### Selecting among crystals with the rock-salt structure by maximum zone-centre phonon frequency without LO shift

This section records a search among 16 crystals with the rock-salt structure for one with a maximum zone-centre phonon frequency without LO shift of 191 cm⁻¹, with a tolerance of 8 cm⁻¹. Candidates are calculated one after another with PBE using VASP 6.6.1. The mean atomic mass of each candidate is already known and is listed below.

| candidate | mean atomic mass (u) |
|---|---|
| SiSn | 73.40 |
| YSe | 83.94 |
| HoAs | 119.93 |
| SiPb | 117.64 |
| CaS | 36.07 |
| NiO | 37.35 |
| LuN | 94.49 |
| PbBi | 208.09 |
| EuTe | 139.78 |
| LaO | 77.45 |
| YbS | 102.56 |
| TmN | 91.47 |
| SrTe | 107.61 |
| AlSb | 74.37 |
| LiF | 12.97 |
| SnBi | 163.84 |

For crystals with the rock-salt structure, previous results indicate that the mean atomic mass and the maximum zone-centre phonon frequency without LO shift tend to move in opposite directions, a higher mean atomic mass mostly accompanying a lower maximum zone-centre phonon frequency without LO shift. The next candidate is chosen with this in mind.

1. The first calculation, for HoAs, yields 156 cm⁻¹.
2. The result is below the target, which points to a crystal with a lower mean atomic mass. LuN, whose mean atomic mass is 94.49 u, gives 208 cm⁻¹.
3. On a straight line through the two latest results, the target corresponds to a mean atomic mass of about 102.81 u. Among the remaining candidates YbS is nearest, with 102.56 u. Its value is 187 cm⁻¹.

Being within the tolerance, this crystal satisfies the search, and no further candidates are examined.